# Screening crystals of space group P3m1 for a chosen density of states near the Fermi level

Our task is to find, among 10 crystals of space group P3m1, a crystal whose density of states near the Fermi level equals 0.764 states/eV per atom within 0.030 states/eV per atom. Calculations with PBEsol in GPAW are carried out for one candidate at a time.

Earlier calculations provide the volume per atom for every candidate. These values are collected below.

```json
[
  {"candidate": "Ga2In2BiAs3", "volume per atom (Å³)": 27.6},
  {"candidate": "Au3Bi2Sb", "volume per atom (Å³)": 27.0},
  {"candidate": "TaSn2B", "volume per atom (Å³)": 20.3},
  {"candidate": "CuAuBiSb", "volume per atom (Å³)": 22.0},
  {"candidate": "Si2Ge3Sn3", "volume per atom (Å³)": 26.2},
  {"candidate": "TaNbMo", "volume per atom (Å³)": 16.7},
  {"candidate": "Ge2Pb5C3", "volume per atom (Å³)": 22.6},
  {"candidate": "TaSi2SnC2", "volume per atom (Å³)": 14.2},
  {"candidate": "Co5CuAg2", "volume per atom (Å³)": 12.3},
  {"candidate": "Co2AgRh", "volume per atom (Å³)": 13.0}
]
```

The choice is guided by a tendency seen in earlier results for crystals of space group P3m1: a larger volume per atom mostly goes with a lower density of states near the Fermi level.

The first calculation, for TaSn2B, yields a density of states near the Fermi level of 0.249 states/eV per atom. Since the value is too low, the next candidate should have a smaller volume per atom. We choose Co5CuAg2 (12.3 Å³), which gives 0.817 states/eV per atom. A straight line through the last two results puts the target at a volume per atom of about 13.0 Å³. Of the remaining candidates, Co2AgRh comes nearest (13.0 Å³), and it gives 0.784 states/eV per atom. This meets the requirement, and the search is complete after three runs.